## Finding the biaxial strain in the (110) plane that gives ScAlN2 (P4/mmm) the wanted maximum zone-centre phonon frequency without LO shift

This search concerns ScAlN2 (P4/mmm). We want the biaxial strain in the (110) plane at which its maximum zone-centre phonon frequency without LO shift is 582.6 cm⁻¹, within 3.0 cm⁻¹. All runs use PBE in Quantum ESPRESSO. The available settings are -1.6, -0.8, 0, +0.8 and +1.6 %. No other values can be used.

Run 1 is at 0 %. We get 615.0 cm⁻¹. The result is above the target. To find the direction, we run at +0.8 %. This gives 598.8 cm⁻¹.

From the last two runs, a straight line points to about +1.60 %. We use +1.6 %, the nearest available setting. The result is 583.7 cm⁻¹. This is close enough to 582.6 cm⁻¹. We stop after three runs.